The task for ZrHfGe2O8 (P422) is to find the biaxial strain in the (001) plane that brings its in-plane stress to 4.8 GPa, within 1.0 GPa, using PBEsol calculations in VASP. Of all possible settings, only -2.4, -1.2, +1.2 and +2.4 % can be used in a run.

Starting point -2.4 % yields -12.0 GPa.

Because more stretching needs more tensile stress, a value that is too low means stepping toward -1.2 %. Result: -5.7 GPa.

From the last two runs, a linear estimate gives roughly +0.8 %. The closest setting that can be run is +1.2 %, and it yields 5.2 GPa.

That is within tolerance, so the search stops here.

Every run mentioned above appears in the table below, in run order.

| strain (%) | in-plane stress (GPa) |
|---|---|
| -2.4 | -12.0 |
| -1.2 | -5.7 |
| 1.2 | 5.2 |